We search for the strain along [0001] under uniaxial stress that brings the volume per atom of SiGe3 (P-3m1) to 23.758 Å³ within 0.020 Å³, using RPBE in VASP. The available runs cover -0.8, 0, +0.8 and +1.6 % and no settings in between.

A first calculation at 0 % returns 23.607 Å³.

The current result is too low, and stretching a crystal usually gives it more volume. The search therefore tries +1.6 % next and obtains 23.918 Å³.

A linear estimate from the last two results points to roughly +0.78 %, so the next run goes to +0.8 %, the closest available setting, and returns 23.757 Å³.

This is close enough to 23.758 Å³ to meet the tolerance, so no further runs follow.